Screening crystals of three elements by transverse speed of sound

Among 12 crystals of three elements, we look for a transverse speed of sound of 1.79 km/s within 0.10 km/s, running PBEsol calculations in SIESTA 5.4.2 for one candidate at a time. For every candidate, the mean atomic mass is known in advance. The table lists it.

```
candidate  structure  mean atomic mass (u)
HfSnS4          Imma                 70.91
Cu4IBr3        P-43m                 77.60
TiMoN2         P-3m1                 42.96
YTaO4           Cmmm                 55.64
Zr4PN3         Pm-3m                 54.74
KSnP          P6_3mc                 62.93
Li2AgCl3        Immm                 38.02
In2CO          P-6m2                 64.41
ZnWN2       P6_3/mmc                 69.31
AlPSe4           I-4                 62.31
Hg2SnS3        P-3m1                102.68
AgInTe2        P-4m2                119.47
```

For crystals of three elements, earlier results show that the transverse speed of sound mostly falls as the mean atomic mass rises, with a higher mean atomic mass giving a lower transverse speed of sound. This steers the search. The first candidate is YTaO4, and its transverse speed of sound comes out at 3.32 km/s. To bring the value down, we take Cu4IBr3, a crystal with a higher mean atomic mass of 77.60 u. The result is 1.45 km/s. The linear estimate through the last two points is a mean atomic mass of 73.61 u. The nearest candidate still open is HfSnS4, with 70.91 u. The result is 2.28 km/s. This report ends the search with no match. The results and the search rule narrow the mean atomic mass of the wanted crystal to a range from 70.91 u to 77.60 u. The candidates we have not yet tried all lie outside that range. Of the results we have, Cu4IBr3's 1.45 km/s comes closest.